The question here is the strain along [1-100] under uniaxial stress at which the mean nearest-neighbour distance of SrGa2 (P6/mmm) comes to 2.76 Å, within 0.01 Å. It is answered by calculations with SCAN in GPAW. Calculations can be done at -4.5, -3, -1.5 and 0 % and at no other setting.

The first run, at 0 %, gives 2.81 Å. It is known that stretching a crystal usually moves its atoms apart. With the current value too high, the search continues at -3 %, which yields 2.76 Å. The result lies close enough to 2.76 Å, so the search stops after two runs.